The aim is to find which of 11 crystals that contain niobium has a c-axis Drude plasma energy of 8.479 eV, within 0.200 eV. The c-axis Drude plasma energy is calculated for one candidate at a time with PBEsol in the unnamed code.

Values of Fermi velocity from earlier calculations are collected for all candidates in the following table.

| candidate | mean Fermi velocity (×10⁵ m/s) |
|---|---|
| NbC2 (P6/mmm) | 8.40 |
| TaNbSi2 (P-6m2) | 4.02 |
| Nb2V (I4/mmm) | 3.98 |
| NbRuGe (P-6m2) | 5.70 |
| NbAlRhMo (P4mm) | 2.84 |
| Nb2C (CdI2 type) | 3.00 |
| Nb2RuMo (P4/mmm) | 4.04 |
| NbWMo2 (P4/mmm) | 7.31 |
| NbPt (NiAs type) | 3.45 |
| NbVMo2 (P4/mmm) | 6.84 |
| Nb2CN (P4/mmm) | 8.34 |

Among crystals that contain niobium, a higher Fermi velocity has mostly come with a higher c-axis Drude plasma energy in earlier results. The search used this to decide which candidate to try.

For the first candidate, NbPt, the result is 4.687 eV. Too low, so a crystal with a higher Fermi velocity is tried: NbVMo2, at 6.84 ×10⁵ m/s, which gives 8.169 eV. The last two results give a linear estimate of about 7.14 ×10⁵ m/s for the Fermi velocity. Among the candidates left, NbWMo2 is closest with 7.31 ×10⁵ m/s, and its result is 7.792 eV. NbWMo2 moves the result away from the target instead of closer, so other factors besides the Fermi velocity matter. The search goes on. Since the value is too low, the next candidate is Nb2CN, with a higher Fermi velocity of 8.34 ×10⁵ m/s. Its result is 8.491 eV. This is within the tolerance, and the search ended after four runs with this crystal.